CuPN2 (I-42d): band gap against biaxial strain in the (110) plane

Runs with PBEsol in the unnamed code are used to find the biaxial strain in the (110) plane at which CuPN2 (I-42d) reaches a band gap of 1.67 eV. A deviation of up to 0.01 eV is accepted. Runs are possible only at -2.4, -1.6, -0.8 and 0 %.

The search begins with a run at 0 %, which gives 1.76 eV. The first run sat at the edge of the available settings. Its value came out too high. All remaining candidates lie on one side, and -1.6 % is next. It yields 1.70 eV.

Drawing a straight line through the last two results gives about -2.40 %. The nearest setting we can use is -2.4 %. There the value is 1.66 eV. This is close enough to the target of 1.67 eV. The search is complete.

Here are the runs described above, listed in the order made.

| strain (%) | band gap (eV) |
|---|---|
| 0 | 1.76 |
| -1.6 | 1.70 |
| -2.4 | 1.66 |